**On the dependence of the density of ScCu3Se3 (R-3) on biaxial strain in the (0001) plane**

This section determines the biaxial strain in the (0001) plane at which ScCu3Se3 (R-3) attains a density of 6.387 g/cm³, within 0.020 g/cm³, using PBEsol calculations carried out in GPAW 26.7.0. Calculations are available at -1.5, 0, +1.5 and +3 % and at no other settings.

A first calculation is made at 0 % and returns 6.272 g/cm³. So far the result is too low. It is known that stretching a crystal usually lowers its density, and this points the search toward −1.5 %. The value there is 6.397 g/cm³. Here the result agrees with the target of 6.387 g/cm³ to within the tolerance, and the search closes after two runs.